Using SevenNet with SevenNet-l3i5, I determine at which biaxial strain in the (110) plane the in-plane stress of FeNi6Pt (P4/mmm) is 1.55 GPa, to within 0.40 GPa. The set of settings I can compute is fixed to -1, -0.5, +0.5 and +1 %, and no other setting can be checked.

My first calculation is at -1 %, with a result of -3.66 GPa. So far the value is too low. It is known that more stretching needs more tensile stress. I therefore choose +0.5 % as the next setting and obtain 1.81 GPa. With this the target is met, and I close the search after two runs. Interpolating the results, exactly 1.55 GPa corresponds to about +0.429 %.